Out of 14 crystals of space group P-3m1, we look for a crystal whose band gap comes to 1.3 eV, allowing 0.2 eV. Its band gap is computed candidate by candidate with HSE03 in VASP 6.6.1. It should be kept in mind that the geometries come from a prior relaxation with PBEsol.

The following table gives the known mean atomic mass of each candidate.

| candidate | mean atomic mass (u) |
|---|---|
| CaMg2Bi2 | 101 |
| ZrTiO4 | 34 |
| La2O3 | 65 |
| AlGaCu2O4 | 36 |
| Mg2CdBi2 | 116 |
| Li2MnF6 | 20 |
| K3NaS2O8 | 24 |
| CaMg2Sb2 | 66 |
| Cs4CuIrC4 | 84 |
| AlIn2As3 | 80 |
| CrAuTe2 | 126 |
| Gd2SO2 | 76 |
| Mg6SeSO4 | 27 |
| Pb3SeS2 | 127 |

For crystals of space group P-3m1, earlier results suggest that the mean atomic mass and the band gap tend to move in opposite directions: a higher mean atomic mass mostly comes with a smaller band gap. This guides the choice of candidates. We start with K3NaS2O8, for which the calculation gives 7.1 eV. Since the value lies above the target, we turn to a crystal with a higher mean atomic mass, namely Mg2CdBi2 with 116 u, and obtain 0.0 eV. A linear estimate from the last two results places the target at a mean atomic mass of roughly 99 u. Among those left, CaMg2Bi2, with 101 u, is nearest, and its result is 1.0 eV. The linear estimate based on the two most recent results is a mean atomic mass of about 96 u. Cs4CuIrC4 comes closest among the remaining crystals, at 84 u, and gives 1.3 eV. This is within the tolerance around the target of 1.3 eV, so the crystal sought has been found.